### Tuning the density of states near the Fermi level of VWSi4 (Cmmm) by thickness of a film with (010) faces

The target is a density of states near the Fermi level of 0.55 states/eV per atom for VWSi4 (Cmmm), with a tolerance of 0.02 states/eV per atom. The setting varied is the thickness of a film with (010) faces. Each run uses LDA (VWN) in FLEUR MaX-R8.1. The crystal structures were relaxed beforehand with PBEsol. Only the settings 3.9, 7.8, 11.7 and 15.6 Å were available for the runs.

We begin at 7.8 Å. The result is 0.64 states/eV per atom. The target is lower than this. A second point at 15.6 Å is taken to find the direction. It returns 0.54 states/eV per atom. The result is within the tolerance. No further runs are needed.